Target: a volume per atom of 16.21 Å³ for AlAg (R-3m), with a tolerance of 0.04 Å³. The setting to vary is the biaxial strain in the (0001) plane, and the calculations use PBEsol in VASP 6.6.1. The settings available for the runs are -1.2, 0, +1.2 and +2.4 %, and no others.

Run one is at -1.2 %. It gives 15.94 Å³. Because stretching a crystal usually gives it more volume and the current value is too low, the next setting to try is 0 %. This yields 16.20 Å³. This meets the target of 16.21 Å³ within the tolerance. The search is complete.